# Search among crystals of four elements for a crystal with a prescribed net spin moment per atom

The aim was to identify, among 12 crystals of four elements, a crystal whose net spin moment per atom equals 2.083 μB to within 0.080 μB. Calculations at the r2SCAN level were run with Quantum ESPRESSO for one candidate at a time. The geometries used were obtained from a preceding relaxation with PBEsol. From earlier calculations, the following values of density of states near the Fermi level are available for the candidates.

```
candidate    structure  DOS within 0.2 eV of the Fermi level (states/eV per atom)
MnFeCoNi          P4mm                                                        0.7
NbCoNiRu          Pmmm                                                        0.6
Ba2CaOsO6        Fm-3m                                                        0.4
NbCoNiIr          Pmmm                                                        0.3
MnCoNiPd          Pmm2                                                        0.5
FeCoNiPd          Pmmm                                                        0.5
Fe4Ni2PdPt        Pmm2                                                        0.6
Ba2NbVO6        P4/mmm                                                        0.2
MnFe5Co2Ni2     P4/mmm                                                        0.8
FeNiPdPt          Pmmm                                                        0.5
MnFeNiPt          P4mm                                                        0.6
ZnCd2CuO4         P3m1                                                        0.3
```

The selection is guided by earlier results for crystals of four elements, in which a higher density of states near the Fermi level mostly went with a larger net spin moment per atom. The first candidate was Ba2NbVO6, for which a net spin moment per atom of 0.179 μB was obtained. A result below the target was obtained, so NbCoNiRu was selected, having a higher density of states near the Fermi level of 0.6 states/eV per atom. The calculation gave 0.373 μB. The value falls short of the target. Accordingly, MnFe5Co2Ni2, whose density of states near the Fermi level is higher at 0.8 states/eV per atom, was calculated next and yielded 2.314 μB. A result above the target was obtained, so MnFeCoNi was selected, having a lower density of states near the Fermi level of 0.7 states/eV per atom. The calculation gave 2.116 μB. MnFeCoNi gives 2.116 μB and thereby meets the target. The search was ended after four runs.